Which of 13 crystals of four elements has a refractive index of 2.173, within 0.040? The refractive index is calculated with PBE in VASP 6.6.1, one candidate at a time.

Here are the minimum direct gaps of all candidates, taken from earlier calculations.

```json
[
  {"candidate": "Mg2TiSnO6", "structure": "P4mm", "minimum direct gap (eV)": 2.63},
  {"candidate": "Sc2AlGaN4", "structure": "Cm", "minimum direct gap (eV)": 1.52},
  {"candidate": "BaSrZr2O6", "structure": "Imm2", "minimum direct gap (eV)": 3.55},
  {"candidate": "LaYGa2O6", "structure": "R32", "minimum direct gap (eV)": 3.53},
  {"candidate": "KNaGeF6", "structure": "F-43m", "minimum direct gap (eV)": 5.69},
  {"candidate": "Ca2TaAlO6", "structure": "P4/mmm", "minimum direct gap (eV)": 2.31},
  {"candidate": "RbKGeF6", "structure": "P3m1", "minimum direct gap (eV)": 5.78},
  {"candidate": "Hf2TiSnO8", "structure": "P-42m", "minimum direct gap (eV)": 3.22},
  {"candidate": "BaHfAl2O6", "structure": "P4/mmm", "minimum direct gap (eV)": 2.53},
  {"candidate": "Li2HfMoO6", "structure": "R3", "minimum direct gap (eV)": 2.57},
  {"candidate": "RbKMg2F6", "structure": "Fm-3m", "minimum direct gap (eV)": 6.92},
  {"candidate": "Ca2ZrTiO6", "structure": "I4/m", "minimum direct gap (eV)": 2.87},
  {"candidate": "BaSrCl2F2", "structure": "Imma", "minimum direct gap (eV)": 5.68}
]
```

To choose among the candidates, we use what earlier results show for crystals of four elements: a larger minimum direct gap mostly comes with a lower refractive index.

1. The search begins with BaSrCl2F2, whose refractive index is 1.702.
2. Since the value lies below the target, we take BaSrZr2O6, whose minimum direct gap is smaller at 3.55 eV. Its result is 2.178.

The result is within the tolerance. This is the crystal we were searching for.